Question: which of 10 crystals of space group Pm that contain phosphorus has an effective electron mass of 0.34 mₑ, within 0.02 mₑ? The effective electron mass is calculated with r2SCAN in VASP 6.6.1, one candidate at a time. Table: minimum direct gap of the candidates, from earlier calculations.

```
candidate    minimum direct gap (eV)
Ga2In2AsP3                       0.7
Na2AsPH8O10                      5.1
Al3BAs2P2                        1.0
AlGa2As2P                        1.7
AlGa2In3P6                       1.6
AlIn5As5P                        0.5
Al3Ga2InP6                       1.9
AlIn3P4                          1.6
Al4SbAs2P                        1.0
Nb2SbPO10                        2.0
```

The selection uses a trend seen in earlier results for crystals of space group Pm that contain phosphorus: a larger minimum direct gap mostly comes with a larger effective electron mass.

First, Al4SbAs2P is calculated, giving 0.24 mₑ. Since the result falls short of the target, the search turns to AlGa2In3P6, whose minimum direct gap is larger, at 1.6 eV. Its result is 0.13 mₑ. The result for AlGa2In3P6 moved away from the target, against the rule of thumb. The minimum direct gap is therefore not all that counts. The search continues. Since the result falls short of the target, the search turns to Nb2SbPO10, whose minimum direct gap is larger, at 2.0 eV. Its result is 0.75 mₑ. A straight line through the last two results puts the target at a minimum direct gap of about 1.7 eV. Of the remaining candidates, AlGa2As2P comes nearest (1.7 eV). It gives 0.14 mₑ. Linear estimate from the last two points: target at a minimum direct gap of about 1.8 eV. Closest remaining candidate: Al3Ga2InP6, at 1.9 eV. Result: 0.35 mₑ. With a deviation from 0.34 mₑ inside the tolerance, this crystal is the one sought.